# C (diamond): adjusting shear strain between [110] and [001] to reach a target mean nearest-neighbour distance

Target: a mean nearest-neighbour distance of 1.535 Å for C (diamond), with a tolerance of 0.001 Å. The setting to vary is the shear strain between [110] and [001], and the calculations use PET-OMAD-S+D3(BJ) in UPET. Only the settings 0, +1.5, +3 and +4.5 % are available, so the search is limited to these values.

At +4.5 %, the first result is 1.506 Å. The value from the first run, made at the extreme setting, is too low. With only one direction left, we take +1.5 % next. The result is 1.525 Å.

Following a straight line through the two latest results, the target should lie near -0.1 %. The run at 0 %, the nearest setting, gives 1.535 Å. That is within the tolerance, and the search ends after three runs.